The band gap across crystals that contain aluminium and the search for a desired value

The question is which of 13 crystals that contain aluminium has a band gap of 1.19 eV, to within 0.06 eV. The band gap is calculated for one candidate at a time with Quantum ESPRESSO 7.5 at the PBEsol level.

The table below lists the formation energy of each candidate, taken from calculations carried out previously.

```
candidate         structure  formation energy (eV/atom)
Al3Ga3InSb7              Cm                       -0.11
Al5Ga2InSb2As6           Pm                       -0.28
AlIn3SbN3                Pm                       -0.17
Y2ScAl2N5               R3m                       -1.38
AlAs            zinc blende                       -0.44
AlGa5P6                P31m                       -0.43
AlAg2Ru2As             P4mm                        0.04
InAlN2                 Cmmm                       -0.45
ZrHfAlN3               P3m1                       -1.65
TaAl2Co               I-4m2                       -0.18
Al2GaInP4                P1                       -0.42
AlIn4AsP4               R3m                       -0.25
Al3Ga4Sb7               R3m                       -0.12
```

In earlier results for crystals that contain aluminium, the formation energies and band gaps have mostly moved in opposite directions, a higher formation energy usually meaning a smaller band gap. The selection follows this pattern.

1. Starting with AlGa5P6, one obtains a band gap of 1.39 eV.
2. The next candidate, AlIn4AsP4, has a higher formation energy, namely -0.25 eV/atom, since the last result was too high. Its value is 0.48 eV.
3. Joining the last two results by a straight line suggests a formation energy near -0.39 eV/atom. Among those left, Al2GaInP4 (-0.42 eV/atom) is the nearest and gives 1.20 eV.

This crystal therefore meets the requirement, and the search is complete.